### A crystal with the wanted minimum direct gap among crystals of space group Pm

I looked for a minimum direct gap of 4.06 eV, within 0.05 eV, among 11 crystals of space group Pm. Each candidate was calculated in turn, using HSE06@PBE in GPAW. Before these runs, the structures were relaxed with a different method, r2SCAN+rVV10.

The mean atomic mass is already known for every candidate. Here it is:

| candidate | mean atomic mass (u) |
|---|---|
| W4Te7Se | 142 |
| Ge2BiSb3Te8 | 124 |
| Pb4Te2SeS | 149 |
| WMoO6 | 47 |
| PtSnSe2S2 | 89 |
| GeSn3Se4 | 93 |
| Ge3PbS4 | 69 |
| Ge3PbTe4 | 117 |
| GeSnSe2 | 87 |
| Mo4TeSe3S4 | 73 |
| GeSb2Te3Se | 111 |

Earlier results for crystals of space group Pm show that those with a higher mean atomic mass mostly have a smaller minimum direct gap. I used that to pick the next candidate.

Pb4Te2SeS came first, with a result of 0.84 eV. That falls short. A crystal with a lower mean atomic mass should help, so I ran Ge3PbS4, whose mean atomic mass is 69 u. It gave 1.84 eV. Too low. Next was WMoO6, with a lower mean atomic mass of 47 u. The result was 4.05 eV. This one fits, so I stopped here.